# Finding a match for a given minimum optical phonon frequency in crystals of space group P4/nmm

Search among 13 crystals of space group P4/nmm for a minimum optical phonon frequency of 66 cm⁻¹, tolerance 3 cm⁻¹. Method: PET-OMAD-S in UPET, one candidate per run.

Bulk modulus for each candidate, known from earlier calculations:

```
candidate	bulk modulus (GPa)
KCdSb	22.81
TiAl4Cu	87.41
ScInN2	183.08
CsKS	17.80
YInN2	159.88
CaZn2Ga2	59.96
ZrAg	110.05
KLiSe	24.65
LaAuSb2	68.56
RbLiS	26.21
TaRuN	302.17
CaZnSbF	50.94
TaNb	160.88
```

For crystals of space group P4/nmm, earlier results show a trend: those with a higher bulk modulus mostly have a higher minimum optical phonon frequency. The search uses this.

YInN2 is calculated first and gives 102 cm⁻¹. Too high. We choose CaZnSbF, with a lower bulk modulus of 50.94 GPa. It gives 66 cm⁻¹. This crystal fits the target 66 cm⁻¹. The search ends here, after two runs.